# Progress on matching a set minimum direct gap among crystals that contain gallium

Using WC in SIESTA, we searched among 14 crystals that contain gallium for one whose minimum direct gap is 3.555 eV, allowing a deviation of 0.100 eV, and calculated the candidates one by one.

As a starting point, the mean nearest-neighbour distance of each candidate, obtained in earlier calculations, is given in the table below.

```json
[
  {"candidate": "LaGaO3", "structure": "R-3c", "mean nearest-neighbour distance (Å)": 2.069},
  {"candidate": "GaIn3P4", "structure": "R3m", "mean nearest-neighbour distance (Å)": 2.488},
  {"candidate": "ScAlGaInS6", "structure": "R3", "mean nearest-neighbour distance (Å)": 2.447},
  {"candidate": "Sc2AlGaO6", "structure": "Cm", "mean nearest-neighbour distance (Å)": 1.905},
  {"candidate": "Ga5As3P2", "structure": "Imm2", "mean nearest-neighbour distance (Å)": 2.403},
  {"candidate": "ScGaO3", "structure": "R-3c", "mean nearest-neighbour distance (Å)": 1.879},
  {"candidate": "Zn2Al3GaO8", "structure": "R-3m", "mean nearest-neighbour distance (Å)": 1.936},
  {"candidate": "Ga2O3", "structure": "C2/m", "mean nearest-neighbour distance (Å)": 1.879},
  {"candidate": "Al2GaAsP2", "structure": "Imm2", "mean nearest-neighbour distance (Å)": 2.396},
  {"candidate": "Ga2In2AsP3", "structure": "Pmm2", "mean nearest-neighbour distance (Å)": 2.444},
  {"candidate": "Al3GaSb4", "structure": "P-43m", "mean nearest-neighbour distance (Å)": 2.675},
  {"candidate": "Ga2InAs2P", "structure": "P3m1", "mean nearest-neighbour distance (Å)": 2.451},
  {"candidate": "ScGaCu2O4", "structure": "P-3m1", "mean nearest-neighbour distance (Å)": 1.893},
  {"candidate": "GaN", "structure": "wurtzite", "mean nearest-neighbour distance (Å)": 1.956}
]
```

Within crystals that contain gallium, earlier results show the mean nearest-neighbour distance and the minimum direct gap moving in opposite directions for the most part, with a larger mean nearest-neighbour distance mostly meaning a smaller minimum direct gap, and this informed the order of the search.

1. Our starting point was Al3GaSb4, for which the calculation gave 0.678 eV.
2. The result was too low. We therefore chose a candidate with a smaller mean nearest-neighbour distance, Zn2Al3GaO8 with 1.936 Å, and obtained 3.583 eV.

The search therefore stopped with this crystal as the one being looked for.